### Target mean nearest-neighbour distance of Ga3InO6 (R3): scan over biaxial strain in the (0001) plane

Calculations with PBEsol in VASP 6.6.1 were used to find the biaxial strain in the (0001) plane giving Ga3InO6 (R3) a mean nearest-neighbour distance of 1.981 Å, within 0.002 Å. The set of settings was fixed in advance at -1.2, 0, +1.2 and +2.4 %, so runs could be made at these values only.

The first run, at 0 %, gave 1.956 Å.

The next setting, +2.4 %, was chosen on the side indicated by the fact that stretching a crystal usually moves its atoms apart, as the value so far was too low. It gave 1.980 Å.

This was close enough to 1.981 Å, and the search was closed after two runs.